# The minimum optical phonon frequency of crystals of space group R3m and the choice of a crystal

Which of 8 crystals of space group R3m reaches a minimum optical phonon frequency of 42 cm⁻¹, within 9 cm⁻¹, is settled by calculation. With rVV10 in VASP, the candidates are treated one at a time. The following table gives, for each candidate, the volume per atom obtained in earlier calculations.

```
candidate   volume per atom (Å³)
GeSb2Te2S2                 28.38
Si2GeSn                    25.60
MoTe2                      26.78
InSe                       30.79
WS2                        18.58
MoS2                       18.42
GaSe                       25.72
MoSe2                      21.37
```

Within crystals of space group R3m, earlier results show a larger volume per atom mostly paired with a lower minimum optical phonon frequency, and this is what guides the choice here.

The search starts with WS2. Its minimum optical phonon frequency is 280 cm⁻¹.

To bring the value down, we move to a larger volume per atom and take GeSb2Te2S2, at 28.38 Å³. The calculation gives 37 cm⁻¹.

The result meets the target of 42 cm⁻¹ within the tolerance, and this crystal is the one sought.